The goal: among 8 crystals that contain germanium, find a minimum direct gap of 2.140 eV. Within 0.100 eV is fine. The minimum direct gap comes from PBEsol, run in VASP, candidate by candidate. One thing to know: the crystal structures came from an earlier relaxation with r2SCAN. We don't have to calculate the mean atomic mass. It's already known for every candidate:

| candidate | structure | mean atomic mass (u) |
|---|---|---|
| HfSi2GeO8 | P3m1 | 36.3 |
| SiGe | zinc blende | 50.4 |
| SiGe2SnO8 | Imm2 | 35.0 |
| SiGe2 | Imm2 | 57.8 |
| SiGe5N8 | Pm | 35.9 |
| ZrSi2GeO8 | P3 | 29.0 |
| NaAgGeS3 | P2_1 | 49.9 |
| Ge3N4 | P6_3/m | 39.1 |

We look at earlier results for crystals that contain germanium. Those with a higher mean atomic mass mostly show a smaller minimum direct gap. So we choose with that in mind. Let's begin with HfSi2GeO8. We get 4.150 eV. Too high. So next we want a higher mean atomic mass. That's SiGe, at 50.4 u. It gives 1.634 eV. From the last two points, a straight line gives a mean atomic mass of roughly 47.6 u. NaAgGeS3 is closest among the rest, at 49.9 u. We get 1.480 eV. That's the wrong way for NaAgGeS3, even though the rule of thumb said otherwise. So the mean atomic mass isn't everything. The search goes on. To bring the result up, a candidate with a lower mean atomic mass is needed. The next calculation is for Ge3N4, with a mean atomic mass of 39.1 u, and gives 2.131 eV. That is within the tolerance of the target. So we have found it, after four runs.